This section seeks the pressure for which TaVS5 (I4mm) attains a density of 2.937 g/cm³, allowing a deviation of 0.006 g/cm³. The density is calculated with PET-OMat-S using UPET 0.3.1. Runs were possible at 0, 0.5, 1 and 1.5 GPa only, and the discussion below is confined to these settings.

At 1.5 GPa, the initial calculation yields a value of 2.989 g/cm³. At 1 GPa, the calculation gives 2.957 g/cm³. This setting was selected because the preceding value was too high and because pressure raises the density.

The straight line defined by the last two results crosses the target at roughly 0.69 GPa. The run at 0.5 GPa, the nearest setting, gives 2.925 g/cm³. The search ends without a setting that meets the tolerance. The settings 0.5 GPa and 1 GPa are adjacent, and their results enclose the target of 2.937 g/cm³, but both lie outside the permitted deviation. The closest result is that of 0.5 GPa, namely 2.925 g/cm³. Interpolating linearly between the two gives an estimate of about 0.69 GPa.